The goal is a mean nearest-neighbour distance of 2.53 Å, within 0.05 Å, among 9 crystals that contain lead. We calculate candidates one by one with PET-OMat-S+D3(BJ) in UPET.

Below, each candidate comes with its known mean atomic mass.

| candidate | structure | mean atomic mass (u) |
|---|---|---|
| Ir2Pb2O7 | Fd-3m | 82.80 |
| Mg3PbSe4 | P-43m | 74.50 |
| BaPbO3 | Imma | 78.51 |
| BaTi2PbO6 | Pm | 53.63 |
| Mg2PbI3Br3 | Pm | 97.36 |
| CaTi2PbO6 | P4/mmm | 43.90 |
| CsPbI3 | P4/mbm | 144.16 |
| Cu2SnPbSe4 | I-4 | 96.11 |
| K4PbI6 | Pbam | 102.27 |

For crystals that contain lead, earlier results link a higher mean atomic mass to a larger mean nearest-neighbour distance in most cases, and we pick candidates accordingly. We start with Ir2Pb2O7, which gives 2.07 Å. Since the value is too low, we try K4PbI6, which has a higher mean atomic mass (102.27 u). It gives 3.36 Å. From the last two points, a straight line gave about 89.74 u for the mean atomic mass at the target. Cu2SnPbSe4, with 96.11 u, was nearest among those left and gave 2.50 Å. This is the crystal we look for, and no further candidates are needed.